We look for the strain along [001] under uniaxial stress at which VRuO4 (Cmmm) has a transverse strain of 0.665 %, within 0.070 %. All runs use PBE in VASP. Calculations can be run at -2.4, -1.2, +1.2 and +2.4 % and at no other settings.

At +1.2 %, the first run gives -0.374 %. It is known that a crystal that is stretched in one direction usually shrinks across it. With the value too low, the next setting is -2.4 %, and it gives 0.697 %. This is close enough to the target, and the search ends after two runs.